The question was which of 11 films that contain magnesium has an ionisation energy of 5.97 eV, within 0.08 eV. We calculated the ionisation energy for one candidate at a time with HSE06@PBE in GPAW. The crystal structures had been relaxed with PBEsol before these calculations.

From earlier calculations we had the following values of band gap for the candidates.

<table>
<tr><th>candidate</th><th>crystal structure</th><th>film</th><th>band gap (eV)</th></tr>
<tr><td>MgSnO2(010)</td><td>P2_1/m</td><td>3.6 Å</td><td>2.82</td></tr>
<tr><td>MgBeO2(11-20)</td><td>P3m1</td><td>7.5 Å</td><td>5.02</td></tr>
<tr><td>Mg2SnO4(100)</td><td>Pbam</td><td>7.8 Å</td><td>3.38</td></tr>
<tr><td>MgZnHgS3(11-20)</td><td>P3m1</td><td>4.0 Å</td><td>3.85</td></tr>
<tr><td>MgCd2O3(11-20)</td><td>P3m1</td><td>6.9 Å</td><td>2.36</td></tr>
<tr><td>MgF2(100)</td><td>rutile</td><td>11.6 Å</td><td>8.76</td></tr>
<tr><td>MgO(110)</td><td>rock salt</td><td>7.4 Å</td><td>3.53</td></tr>
<tr><td>Mg2HgTe2Se(100)</td><td>Imm2</td><td>9.0 Å</td><td>2.24</td></tr>
<tr><td>MgSnO3(0001)</td><td>R-3</td><td>9.4 Å</td><td>4.69</td></tr>
<tr><td>MgCdSe2(11-20)</td><td>P3m1</td><td>4.3 Å</td><td>3.38</td></tr>
<tr><td>MgGeN2(100)</td><td>Pna2_1</td><td>8.2 Å</td><td>2.61</td></tr>
</table>

The choice followed earlier results for films that contain magnesium, in which a larger band gap was mostly accompanied by a higher ionisation energy.

For Mg2SnO4(100), the first candidate, the result was 7.87 eV. Since the result was too high, we chose Mg2HgTe2Se(100), with a smaller band gap (2.24 eV). Its result was 5.91 eV. So this was the crystal in question, found after two runs.